How the biaxial strain in the (001) plane can bring ZrTaPb2O6 (P4/mmm) to a wanted mean nearest-neighbour distance

The aim of this part is to find the biaxial strain in the (001) plane at which the mean nearest-neighbour distance of ZrTaPb2O6 (P4/mmm) reaches 2.1902 Å, to within 0.0010 Å, using r2SCAN calculations in VASP 6.6.1. Only the settings -2.25, -1.5, -0.75 and 0 % were available for the runs.

Starting at 0 %, the calculation returns 2.1968 Å.
Physics gives a clear hint here: stretching a crystal usually moves its atoms apart. With the value too high, the next setting to try was -0.75 %, and it produced 2.1897 Å.
Finally, -0.75 % gives 2.1897 Å, meeting the target of 2.1902 Å after two runs.